# Ti2GeC (P6_3/mmc): finding the strain along [0001] under uniaxial stress that gives the wanted mean nearest-neighbour distance

At which strain along [0001] under uniaxial stress does the mean nearest-neighbour distance of Ti2GeC (P6_3/mmc) reach 2.2497 Å, within 0.0005 Å? I answered this with PBEsol calculations in VASP 6.6.1. The only settings available for runs are -2.25, -1.5, -0.75 and 0 %.

The first run, at 0 %, gives 2.2590 Å.

The result so far is too high. Since stretching a crystal usually moves its atoms apart, I moved to -0.75 %, which gives 2.2559 Å.

Drawing a straight line through the last two results puts the target near -2.25 %. So next is -2.25 %, giving 2.2499 Å.

This meets the target of 2.2497 Å within the tolerance, and I stopped after three runs.

Below is the full list of runs, in the same order as I carried them out.

```
strain (%)  mean nearest-neighbour distance (Å)
0                                        2.2590
-0.75                                    2.2559
-2.25                                    2.2499
```